# Finding the strain along [0001] under uniaxial stress that gives AlFe2BiO6 (R3) a chosen uniaxial stress

This section looks for the strain along [0001] under uniaxial stress at which AlFe2BiO6 (R3) has a uniaxial stress of 4.578 GPa. A deviation of 0.500 GPa is allowed. The calculations use PBEsol in VASP. Runs are possible only at the following settings: -3, -1.5, +1.5 and +3 %.

The first calculation is at −1.5 %. The result is −2.399 GPa. So far the result is too low. Since more stretching needs more tensile stress, the next setting should be +1.5 %. The run with +1.5 % gives 2.220 GPa. A linear estimate from the last two runs puts the target near +3.0 %. The closest setting I can use is +3 %. The result there is 4.282 GPa. The target of 4.578 GPa is met within the tolerance. The search took three runs.